The question is which of 10 crystals of space group R-3c has a Young's modulus of 150 GPa, to within 7 GPa. The Young's modulus is calculated for one candidate at a time with SevenNet-l3i5 in SevenNet.

From earlier work, the formation energy of each candidate is as follows.

```
candidate  formation energy (eV/atom)
Ca4ZrO6                       -2.9723
Al2O3                         -3.0195
Zr3O2                         -2.0921
In2O3                         -1.5626
Sr3LiTaO6                     -2.8289
Ga2O3                         -1.8192
CdCS3                          0.0073
ScInO3                        -2.4149
CuAu2Sn3                      -0.1268
CuPd2Sn3                      -0.3475
```

The choice is steered by earlier results for crystals of space group R-3c, in which formation energy and Young's modulus mostly move in opposite directions, a higher formation energy going with a lower Young's modulus. We begin with CuAu2Sn3. Its Young's modulus is calculated as 46 GPa. Too low. Moving to a lower formation energy, we try In2O3 (-1.5626 eV/atom), which gives 154 GPa. This crystal is the one sought, and the search ends.